This exercise looks for a longitudinal speed of sound of 9.71 km/s, within 0.20 km/s, among 8 crystals of space group Pm-3m. Candidates are run one after the other with PBEsol in the unnamed code. For guidance we use the mean atomic mass, which is known for all candidates:

| candidate | mean atomic mass (u) |
|---|---|
| Ti4C3N | 30 |
| Y3InN | 79 |
| Al4SbAs3 | 57 |
| TiCr3N4 | 32 |
| Ba3InO | 109 |
| Ti3CrN4 | 31 |
| Hf3VN4 | 80 |
| Lu4SeS3 | 109 |

Earlier results for crystals of space group Pm-3m suggest a rule. Those with a higher mean atomic mass mostly show a lower longitudinal speed of sound, and this steers the choice.

We start with TiCr3N4 and obtain a longitudinal speed of sound of 8.81 km/s. Since the value is below the target, the next choice is Ti4C3N, whose mean atomic mass is lower at 30 u. The result is 10.38 km/s. This is too high, so the next candidate has a higher mean atomic mass: Ti3CrN4, with 31 u. It gives 9.68 km/s. With this result the target of 9.71 km/s is met, and the search among the crystals is complete.